We search for the share of Cu replaced by Ag that brings the lattice parameter a of GaCu6Sn (P-6m2) to 5.3844 Å within 0.0300 Å, using PET-OMat-S in UPET. We can run calculations only at 0, 66.7, 83.3 and 100 %.

The search begins at 100 %, which gives 5.9480 Å. The search opens at the extreme end of the range, and the result there is too high. That leaves settings on one side only. We run 83.3 % next and obtain 5.8891 Å. That moves toward the target but falls short, so we continue to 0 % and get 5.4041 Å. This is close enough to 5.3844 Å to meet the tolerance, so no further runs follow.